# Setting the biaxial strain in the (001) plane to hit a target band gap for SiO2 (rutile)

The question was which biaxial strain in the (001) plane brings the band gap of SiO2 (rutile) to 6.509 eV, give or take 0.030 eV. I answered it with r2SCAN runs in the unnamed plane-wave code. We can only run it at -2, -1, 0, +1 and +2 %.

At -2 %, the result was 6.881 eV. My first run was at an end of the range. The value came out too high. That leaves settings on one side only, so I moved to -1 %. It gives 6.693 eV. A straight line through the two latest results hits the target near 0.0 %. The nearest setting is 0 %, and there the result was 6.512 eV. This lies within the tolerance of the target. The search took three runs.